At which biaxial strain in the (0001) plane does the in-plane stress of TiMnO3 (R3c) reach 10.73 GPa, within 1.00 GPa? Calculations with rigid-ion Morse in LAMMPS 22 Jul 2025 answer this. We can run at -3, -1.5, +1.5 and +3 % and at no other setting.

The run at −1.5 % comes first and gives −5.71 GPa. +1.5 % is run next, because the value is too low and more stretching needs more tensile stress. It gives 5.26 GPa. A linear estimate from the last two runs puts the target at about +3.0 %, so we run the closest setting, +3 %, and get 10.04 GPa. This lies close enough to the target of 10.73 GPa, and the search is complete after three runs.